For ScGe2SbTe5 (P3m1), the density depends on strain along [11-20] under uniaxial stress. The aim is a value of 5.964 g/cm³, within 0.006 g/cm³. The calculations are done with rev-vdW-DF2 in VASP. The settings at which a calculation may be performed are restricted to 0, +1.2, +2.4 and +3.6 %.

The first run is at +3.6 %. It gives 5.918 g/cm³. So far the result was too low. It is known that stretching a crystal usually lowers its density. That pointed to +1.2 % as the next setting. The run gave 5.979 g/cm³. The target lies between the results at +1.2 % and +3.6 %. So the next run is at +2.4 %, between them. It gives 5.947 g/cm³. Result: no setting fits. The neighbours +1.2 % and +2.4 % straddle the target of 5.964 g/cm³. Both miss it by more than the tolerance. The closer value is 5.979 g/cm³, for +1.2 %. A straight line between the two results reaches the target at about +1.8 %.